How to pick, from crystals of space group P-6m2, a crystal with a chosen volume per atom

Here we search 14 crystals of space group P-6m2 for one with a volume per atom of 15.454 Å³, with a tolerance of 0.600 Å³. Each step is an LDA calculation in SIESTA for a single candidate. We already have the mean atomic mass for all the candidates, as listed here.

```json
[
  {"candidate": "LiMg7", "mean atomic mass (u)": 22},
  {"candidate": "Au3Sn", "mean atomic mass (u)": 177},
  {"candidate": "CaZnCu4", "mean atomic mass (u)": 60},
  {"candidate": "TaWS4", "mean atomic mass (u)": 82},
  {"candidate": "NbBiTe4", "mean atomic mass (u)": 135},
  {"candidate": "PtMoTe2Se2", "mean atomic mass (u)": 117},
  {"candidate": "LiAl7", "mean atomic mass (u)": 24},
  {"candidate": "WPF", "mean atomic mass (u)": 78},
  {"candidate": "ScIn3C3", "mean atomic mass (u)": 61},
  {"candidate": "InCoSn2", "mean atomic mass (u)": 103},
  {"candidate": "WMoSb2I2", "mean atomic mass (u)": 130},
  {"candidate": "ZrTaAlC", "mean atomic mass (u)": 78},
  {"candidate": "AgGaS2", "mean atomic mass (u)": 60},
  {"candidate": "In2TeSe", "mean atomic mass (u)": 109}
]
```

Earlier results tell us something helpful about crystals of space group P-6m2: those with a higher mean atomic mass mostly have a larger volume per atom. We let this guide the search.

Our first calculation is for Au3Sn, with a result of 18.300 Å³.

The result is above the target. Following the rule of thumb, we move to a lower mean atomic mass and choose NbBiTe4 (135 u), which gives 28.301 Å³.

The result for NbBiTe4 moved away from the target, against the rule of thumb. So the mean atomic mass is not all that counts, and we go on with the search. We are above the target, so we go to LiAl7, whose mean atomic mass of 24 u is lower. This gives 15.833 Å³.

We are now close enough to the target of 15.454 Å³, and this crystal is the one we wanted.